Here the goal is a mean nearest-neighbour distance of 2.391 Å for Zn2CdS3 (P3m1), to within 0.001 Å, by adjusting the biaxial strain in the (0001) plane. I did the calculations with PBE in VASP. I can only run the calculations at -2.4, -1.2, 0, +1.2 and +2.4 %, so the answer has to come from one of those settings.

My first run was at 0 %, which gives 2.385 Å. The result so far is too low, and stretching a crystal usually moves its atoms apart. That points to +1.2 %, and the run there gave 2.391 Å. Since this is within the tolerance, I ended the search here.